# Searching crystals of three elements for a chosen formation energy

The goal is a formation energy of −1.69 eV/atom, with a tolerance of 0.06 eV/atom, among 10 crystals of three elements. We work through them one by one with HSE06 calculations in VASP 6.6.1.

From earlier calculations, we already know the volume per atom of each candidate:

| candidate | volume per atom (Å³) |
|---|---|
| MgZnSe2 (I-42d) | 24.7 |
| In6AsN5 (P31m) | 17.1 |
| ScAlN2 (P4/nmm) | 10.0 |
| InAgSe2 (I-42d) | 28.2 |
| InAgS2 (I-42d) | 24.8 |
| CaPb2O5 (C2/c) | 15.5 |
| ScAgS2 (I-42d) | 24.5 |
| NbRuP (half-Heusler) | 16.1 |
| ZrSn3O8 (Immm) | 12.3 |
| AlAgO2 (P6_3/mmc) | 11.0 |

We can lean on what is known for crystals of three elements. There, those with a larger volume per atom have mostly shown a higher formation energy, and this guides the choice.

So we try NbRuP first, and the formation energy is −0.81 eV/atom. Since that's too high, we look for a smaller volume per atom. For ScAlN2 the volume per atom is 10.0 Å³, and the result is −1.65 eV/atom. This result falls within the tolerance, which makes this crystal the one being looked for.